**Screening crystals of three elements for a target maximum zone-centre phonon frequency without LO shift**

Here we search for a maximum zone-centre phonon frequency without LO shift of 1164.56 cm⁻¹, within 20.00 cm⁻¹, among 12 crystals of three elements. Candidates are calculated one at a time with SevenNet-0+D3(BJ) in SevenNet. Earlier calculations give the mean nearest-neighbour distance of each candidate, listed in the table below.

| candidate | structure | mean nearest-neighbour distance (Å) |
|---|---|---|
| Al5As4P | R3m | 2.421 |
| AlGaO3 | R3c | 1.890 |
| Sc4InN5 | Immm | 2.229 |
| NaTaS3 | R3c | 2.373 |
| NaSbS3 | R3c | 2.500 |
| ZrCdO3 | R3c | 2.110 |
| In4Se3S | P3m1 | 2.630 |
| MgHg3Se4 | Pm | 2.624 |
| SnSiO4 | P-6m2 | 1.691 |
| Lu4P2O3 | P-6m2 | 2.349 |
| GaAlSb2 | P-4m2 | 2.660 |
| Bi2Te2Se | R-3m | 3.055 |

Among crystals of three elements, earlier results show the maximum zone-centre phonon frequency without LO shift mostly falling as the mean nearest-neighbour distance rises: a larger mean nearest-neighbour distance usually means a lower maximum zone-centre phonon frequency without LO shift. This guides the search. For ZrCdO3, our first candidate, the calculation gives 725.78 cm⁻¹. That is too low, so the next candidate should have a smaller mean nearest-neighbour distance: SnSiO4, with 1.691 Å. It gives 1175.26 cm⁻¹. This lies within the tolerance of the target, so we have found our crystal.